Among 10 crystals of 5 elements, the aim is a longitudinal speed of sound of 3.189 km/s within 0.050 km/s. Candidates are calculated one after another with PBEsol in the unnamed code.

The mean atomic mass, already known, is listed for each candidate below.

```
candidate             mean atomic mass (u)
Y2ScCuAg2O6 (C2)                      49.8
Sr2CaGa3Sn3H3 (R3)                    65.3
ZnCuAgGeS4 (I-4)                      54.7
Co2Cu2AgAuSn2 (Pmmm)                  98.4
Li2YSbTe2Se2 (P2/m)                   79.7
CdCu2SnSe3S (Cm)                      78.4
CdCu2SiTe3Se (Cm)                     91.2
Al2In4SbAs4P (P1)                     80.5
Zn3Al3SbAs2Se3 (Cm)                   65.5
Ag2HgSnTe3S (Cc)                     118.7
```

For crystals of 5 elements, earlier results point to a trend: a higher mean atomic mass mostly comes with a lower longitudinal speed of sound. The choice of candidates follows it. Starting with Al2In4SbAs4P, the calculation gives 4.445 km/s. With the value above the target, Ag2HgSnTe3S is tried next for its higher mean atomic mass of 118.7 u. The result is 3.155 km/s. The target of 3.189 km/s is met within the tolerance by this crystal, and no further candidates are needed.